The question addressed was at which biaxial strain in the (100) plane the density of PdPtSiGe (P2_1/m) attains 10.747 g/cm³, within 0.010 g/cm³. It was answered by r2SCAN calculations performed with GPAW 26.7.0. Runs are available at -1, -0.5, 0, +0.5 and +1 % only.

The search was started at 0 %. The result was 10.637 g/cm³. So far the result is too low. It is known that stretching a crystal usually lowers its density. Accordingly, -0.5 % is chosen as the next setting, and 10.689 g/cm³ is obtained. The last two results, joined by a straight line, place the target at about -1.06 %. At -1 %, the nearest setting available, 10.741 g/cm³ was obtained. The target of 10.747 g/cm³ is thus met within the tolerance, and the search is ended after three runs.